Crystals of space group Imm2 with a prescribed transverse speed of sound

Which of the 13 crystals of space group Imm2 has a transverse speed of sound of 4.1 km/s, within 0.1 km/s, is found by calculating candidates in turn with PBE in GPAW. The following table lists the mean atomic mass of the candidates, which is known beforehand.

```
candidate   mean atomic mass (u)
AlGa2Sb2As                 80.81
Mg6SiGeSn                  40.58
AlGaInSb3                  96.13
SiSn                       73.40
TaNbN2                     75.47
Al3SbAs2                   58.76
In2BAsP2                   62.89
TaNbP2                     83.95
Si2Sn                      58.29
B3SbAs2                    50.67
Si2SnC3                    35.15
In3SbAsP                   95.35
BeCd2Se2S                  70.64
```

Within crystals of space group Imm2, earlier results show that candidates with a higher mean atomic mass mostly have a lower transverse speed of sound. The next candidate is chosen accordingly.

Al3SbAs2 is calculated first and gives 3.1 km/s.

The value is below the target. The next candidate, Mg6SiGeSn, has a lower mean atomic mass of 40.58 u and yields 3.6 km/s.

Too low. Next is a crystal with a lower mean atomic mass, namely Si2SnC3 (35.15 u), which gives 5.4 km/s.

The search ends without a match. From the results so far and the rule that guided the search, the wanted crystal should have a mean atomic mass between 35.15 u and 40.58 u, but none of the untried candidates falls in that interval. The closest result was that of Mg6SiGeSn, at 3.6 km/s.